This search determines the pressure that brings the density of Mg3GeO4 (Cm) to 4.132 g/cm³ (tolerance 0.020 g/cm³). Each run is a rev-vdW-DF2 calculation in VASP 6.6.1. Runs are available only at 0, 3, 6 and 9 GPa.

We begin at 0 GPa and obtain 4.005 g/cm³. The result so far is too low. Since pressure raises the density, the next run uses 6 GPa, which gives 4.234 g/cm³. The last two results, joined by a straight line, point to about 3.3 GPa. We run the nearest available setting, 3 GPa, and obtain 4.130 g/cm³. This meets the target: at 3 GPa, the value is 4.130 g/cm³, after three runs.